We search 12 crystals of space group P-3m1 for one with a maximum zone-centre phonon frequency without LO shift of 372.32 cm⁻¹ to within 30.00 cm⁻¹, computing each candidate in turn with SevenNet-l3i5 in SevenNet.

The candidates and their bulk modulus, as obtained in earlier calculations, are:

\begin{tabular}{lr}
\hline
candidate & bulk modulus (GPa) \\
\hline
BaSr2Hf3O9 & 161.5 \\
KTlI2 & 13.2 \\
KTlBr2 & 15.4 \\
SrCa2As2 & 36.9 \\
KTlCl2 & 16.2 \\
TiAl2PbO6 & 143.9 \\
LaAl2Pb2 & 47.4 \\
TiTa2Co9 & 210.3 \\
BaSr2Ti3O9 & 164.3 \\
Ta2Co9W & 270.0 \\
Mn3Zn2Au & 110.5 \\
Hf8Al4CN3 & 144.3 \\
\hline
\end{tabular}

For crystals of space group P-3m1, a higher maximum zone-centre phonon frequency without LO shift has mostly been found together with a higher bulk modulus, and the selection relies on this.

1. For Mn3Zn2Au, the first candidate, the maximum zone-centre phonon frequency without LO shift comes out as 238.57 cm⁻¹.
2. Too low: the next candidate needs a higher bulk modulus. BaSr2Ti3O9, at 164.3 GPa, yields 764.49 cm⁻¹.
3. A linear estimate from the last two results places the target near a bulk modulus of 124.2 GPa. The closest remaining candidate, TiAl2PbO6 at 143.9 GPa, yields 762.46 cm⁻¹.

No remaining candidate has a bulk modulus in the expected range of 110.5 GPa to 143.9 GPa, a range that follows from the results and the search rule together. The search therefore stops after three runs. The closest result is 238.57 cm⁻¹, for Mn3Zn2Au.